We look for the biaxial strain in the (0001) plane that brings the density of BaReO3 (P6_3mc) to 8.08 g/cm³. A deviation of 0.03 g/cm³ is allowed. The method is PBEsol, in VASP 6.6.1. We can run the calculation at -2, -1, 0, +1 and +2 % only.

Start at -1 %. The result is 8.23 g/cm³. At this point the value is too high. The next setting follows from a known fact: stretching a crystal usually lowers its density. So we take +1 %. This gives 7.91 g/cm³.

A linear estimate from the last two runs gives about -0.1 %. The closest setting we can use is 0 %. The result is 8.07 g/cm³. This meets the target 8.08 g/cm³. No further runs are needed.